At what pressure does the lattice parameter a of GaInN2 (P3m1) come to 3.33 Å, give or take 0.01 Å? This search answers the question with PBE calculations run in Quantum ESPRESSO. Runs are available at 0, 2, 4, 6 and 8 GPa and at no other settings.

Starting at 2 GPa, we get a result of 3.38 Å. The value obtained so far is too high. Since pressure usually shortens the lattice parameters, the next run uses 6 GPa, which gives 3.35 Å. A straight line through the last two runs reaches the target at about 8.7 GPa. The nearest available setting is 8 GPa, which gives 3.33 Å. The result is close enough to the target of 3.33 Å, and no further runs are needed.

The table below lists every run described above, in the order in which it was made.

```
pressure (GPa)  a (Å)
2                3.38
6                3.35
8                3.33
```